We now use MACE 0.3.16 and MACE-MPA-0 to find out at what biaxial strain in the (11-20) plane the density of TbYAl4 (P6/mmm) comes to 4.903 g/cm³, allowing a tolerance of 0.010 g/cm³. You cannot pick any setting you like, though. A run can be carried out at -2.4, -1.2, 0 and +1.2 % only.

Our first calculation is at 0 %. The result is 4.720 g/cm³. So far the value is too low. Since stretching a crystal usually lowers its density, the next setting to try is −1.2 %, which gives 4.812 g/cm³. The last two runs define a straight line, which crosses the target near −2.4 %. The closest setting on offer is −2.4 %. It gives 4.907 g/cm³. That is close enough to the target of 4.903 g/cm³, and we can stop.